This search goes through 13 films with (001) faces to find one with an electron affinity of 0.98 eV within 0.10 eV. The calculations use HSEsol in VASP, one crystal at a time. These calculations start from structures that had previously been relaxed with PBEsol.

Previous calculations have established the band gap of each candidate. These values are collected here.

| candidate | crystal structure | film | band gap (eV) |
|---|---|---|---|
| SnTe(001) | rock salt | 9.4 Å | 0.5 |
| BaH2(001) | Pnma | 7.8 Å | 3.5 |
| ZnO(001) | rock salt | 6.4 Å | 2.3 |
| SnPb2S3(001) | Immm | 12.4 Å | 1.0 |
| SnF2(001) | P2_12_12_1 | 8.2 Å | 4.6 |
| RhAsTe(001) | P2_13 | 12.3 Å | 0.5 |
| LiCl(001) | rock salt | 7.6 Å | 7.0 |
| TaInO4(001) | P2/c | 7.8 Å | 4.2 |
| InI(001) | – | 12 Å, In at the surface | 2.0 |
| Sr2TiO4(001) | I4/mmm | 18.8 Å | 3.5 |
| TaAlTeO3(001) | – | 10 Å, Te at the surface | 0.6 |
| SnO2(001) | rutile | 8.0 Å | 2.1 |
| BeO(001) | P4_2/mnm | 6.7 Å | 6.9 |

The choice of candidates is guided by earlier results for films with (001) faces, in which a larger band gap mostly came with a smaller electron affinity. Starting with BeO(001), we obtain an electron affinity of 1.35 eV. This is too high, so a crystal with a larger band gap is next: LiCl(001), whose band gap is 7.0 eV. It gives 1.01 eV. This crystal therefore meets the requirement, which completes the search.